At which share of Sb replaced by P does the lattice parameter c of Al5Sb4As (Cm) come to 16.0846 Å, within 0.0800 Å? This is determined with PET-OMAD-S in UPET 0.3.1. Calculations are available only at 0, 37.5, 62.5, 75 and 100 %.

The calculation at 75 % comes first and gives 16.4829 Å.
The value is too high. Since a single run gives no direction, a second run follows at 37.5 %, giving 17.0438 Å.
Wrong direction, so we turn to 100 %, on the other side, which gives 16.0685 Å.
This lies within tolerance, so the search stops after three runs.